Here we search for one setting. What pressure brings the change in volume per atom of Zn3P2 (Ia-3) to -13.2 %? We accept any result within 0.5 %. The runs use UPET with PET-OMAD-S. We can only run the calculation at a fixed set of settings. These are 5, 10, 15 and 20 GPa.

Our starting point is 20 GPa. There the value is -16.0 %. The first run sat at the edge of the available settings. Its result was too low, so every remaining candidate lies on one side. We try 15 GPa and get -13.0 %. The result lies within the tolerance. The search is over after two runs.